Calculations with optB86b-vdW in VASP are used to find the biaxial strain in the (001) plane at which the minimum direct gap of Ge7SnSe8 (Cm) is 1.10 eV, within 0.01 eV. The calculations were performed on structures relaxed beforehand with r2SCAN+rVV10. The available runs are restricted to 0, +0.8, +1.6 and +2.4 %, and no intermediate settings can be computed.

Starting at 0 %, the calculation returns 0.82 eV.

The search began at an extreme of the available settings. The value obtained there was too low, which leaves only settings on one side. Of these, +1.6 % is taken next and gives 1.10 eV. The target, 1.10 eV, is thus reached within the tolerance after two runs.